Reaching a chosen volume per atom in SnPb2Se3 (Pmmm) by adjusting the pressure

For SnPb2Se3 (Pmmm), the pressure giving a volume per atom of 25.149 Å³ within 0.100 Å³ is sought through MACE-MPA-0 calculations in MACE 0.3.16. We considered exclusively the values 0, 1.5, 3 and 4.5 GPa.

A first calculation at 0 GPa returns 26.212 Å³.

Physical reasoning sets the next step: pressure lowers the volume per atom. As the value is too high, the search continues at 1.5 GPa and obtains 25.392 Å³.

Since the previous step did not go far enough, 3 GPa is tried and returns 24.712 Å³.

Between the adjacent settings 1.5 GPa and 3 GPa, the results enclose the target of 25.149 Å³. Neither lies within the tolerance, however. The best available setting is 1.5 GPa, giving 25.392 Å³. A linear estimate puts the target at roughly 2.0 GPa.